## Finding the strain along [1-100] under uniaxial stress that gives In4Se3S (P3m1) a desired transverse strain

At which strain along [1-100] under uniaxial stress does the transverse strain of In4Se3S (P3m1) come to 0.21 %, within 0.03 %? We settle this by calculations with PBE+D3(BJ) in GPAW 26.7.0. Calculations are available only at the following settings: -1, -0.5, +0.5 and +1 %.

A first calculation at −1 % yields 0.27 %. The value so far is too high. Since a crystal that is stretched in one direction usually shrinks across it, the next setting to try is +0.5 %, which gives −0.14 %. The runs at −1 % and +0.5 % fall on either side of the target. A run at −0.5 %, between the two, gives 0.13 %. No available setting reaches the target of 0.21 % within the tolerance. The neighbouring settings −1 % and −0.5 % give results on either side of the target, but both fall outside it. The closest is −1 %, with 0.27 %. A straight line between the two results would reach the target at about −0.79 %.